### Al2GaB2N5 (Cm): setting the uniaxial stress by changing the strain along [001] under uniaxial stress

The target is a uniaxial stress of 6.951 GPa for Al2GaB2N5 (Cm), with a tolerance of 0.700 GPa. The strain along [001] under uniaxial stress is varied, and each setting is calculated with PBEsol in VASP 6.6.1. Only the values -2, -1, +1 and +2 % can be sampled in the calculations.

A first run at −1 % yields −3.281 GPa.

The value is too low at this point. We moved to +2 %, since more stretching needs more tensile stress. The new value is 6.920 GPa.

This meets the target of 6.951 GPa within the tolerance. The search ends.